The question is at which pressure the volume per atom of ZrHfO4 (Pmmn) reaches 10.67 Å³, within 0.01 Å³. I answered it with PET-OMAD-S+D3(BJ) calculations in UPET. The settings available are 0, 1.5, 3 and 4.5 GPa. No other values can be run.

I started at 0 GPa, which gives 10.76 Å³.
The value so far is too high. Since pressure lowers the volume per atom, the next setting to try is 3 GPa, and that gives 10.60 Å³.
From the last two results, a straight line hits the target at roughly 1.7 GPa. The nearest setting, 1.5 GPa, gives 10.68 Å³.
That is within the tolerance, so the search stops here.